At which thickness of a film with (10-10) faces does InN (wurtzite) attain a mean nearest-neighbour distance of 2.1181 Å, to within 0.0020 Å? This was determined from CHGNet 0.3.0 calculations performed with the chgnet package. Calculations are available only at the following settings: 6.1, 9.2, 12.3 and 15.3 Å.

The first run, at 9.2 Å, gives 2.1373 Å. This lies above the target. A second run at 15.3 Å, needed to determine the direction of change, yields 2.1537 Å. The last step went in the wrong direction, so the next run was made on the other side, at 6.1 Å. It gives 2.1173 Å. This lies within the tolerance of the target value, and the search therefore stops here.